# Ga4P3N (P-4m2): setting the minimum direct gap by changing the shear strain between [100] and [001]

The target is a minimum direct gap of 0.49 eV for Ga4P3N (P-4m2), with a tolerance of 0.01 eV. The shear strain between [100] and [001] is varied, and each setting is calculated with PBE in the unnamed plane-wave code. Only the values 0, +2.25, +4.5 and +6.75 % can be sampled in the calculations.

The starting point is 0 %. It gives 0.51 eV. Run one used the outermost setting, and the value came out too high. The remaining settings are all on one side. The search moved to +2.25 %. This run gave 0.49 eV. This result lies close enough to the target of 0.49 eV. The search stops after two runs.